# Finding the biaxial strain in the (001) plane at which Na2CO3 (C2/m) reaches a wanted volume per atom

For Na2CO3 (C2/m), we ask which biaxial strain in the (001) plane gives a volume per atom of 11.545 Å³, with a tolerance of 0.030 Å³, and answer it with r2SCAN runs in VASP. Runs can be performed at -1.5, 0, +1.5 and +3 %, but not at any intermediate setting.

Starting at 0 %, we obtain 11.156 Å³. The result so far is too low. Since stretching a crystal usually gives it more volume, we move to +1.5 %, which gives 11.331 Å³. Drawing a straight line through the latest two points puts the target near +3.3 %. At +3 %, the closest setting, the result is 11.536 Å³. This matches the target of 11.545 Å³ within the tolerance, so the search ends.